Target: a mean nearest-neighbour distance of 2.856 Å ± 0.001 Å for In4Se3S (Pm-3m). Parameter varied: strain along [111] under uniaxial stress. Method: LDA, CP2K 2026.2. The protocol allows calculations at -1.5, 0, +1.5 and +3 % and at no intermediate or further settings.

First setting: 0 %. Result: 2.859 Å. The current result is too high. It is known that stretching a crystal usually moves its atoms apart, so the search moves to −1.5 %, where the value is 2.856 Å. At −1.5 %, with 2.856 Å, the target is met. The search took two runs.